The question addressed here is at which biaxial strain in the (0001) plane the mean nearest-neighbour distance of ScGa2InO6 (R3) equals 1.9997 Å to within 0.0010 Å. Calculations with PBE in VASP are used to answer it. The available runs are restricted to the settings 0, +1, +2 and +3 %.

A first calculation at 0 % gives 1.9901 Å.

It is known that stretching a crystal usually moves its atoms apart. With the present value too low, the appropriate next setting is +1 %, and it gives 1.9995 Å. This meets the target within the tolerance, and the search is concluded.